**Finding a crystal with a given maximum zone-centre phonon frequency without LO shift among crystals of space group P4mm**

In this example we search 9 crystals of space group P4mm for a maximum zone-centre phonon frequency without LO shift of 772.49 cm⁻¹, allowing 7.00 cm⁻¹, and we calculate the maximum zone-centre phonon frequency without LO shift of one candidate at a time with SevenNet-l3i5 in SevenNet.

From earlier calculations we already know the mean nearest-neighbour distance of each candidate, as listed in the following table.

```
candidate    mean nearest-neighbour distance (Å)
LaCeTa2Se2                                2.8894
Ni3PtSi2Ge2                               2.3743
TiVMnFe                                   2.5039
LaCeTa2S2                                 2.7764
SrTi2PbO6                                 2.0364
Al3NiPtRh                                 2.5611
LaCeTa2Te2                                3.0400
MnFeCo3Ni3                                2.4558
AlCuIrRu                                  2.5668
```

Our choice is guided by earlier results for crystals of space group P4mm, in which a larger mean nearest-neighbour distance mostly went along with a lower maximum zone-centre phonon frequency without LO shift.

For the first candidate, LaCeTa2Se2, the maximum zone-centre phonon frequency without LO shift comes to 180.39 cm⁻¹. To raise the result, a candidate with a smaller mean nearest-neighbour distance is selected: SrTi2PbO6 (2.0364 Å), giving 769.10 cm⁻¹. The result lies close enough to the target of 772.49 cm⁻¹, and this crystal is therefore the one sought.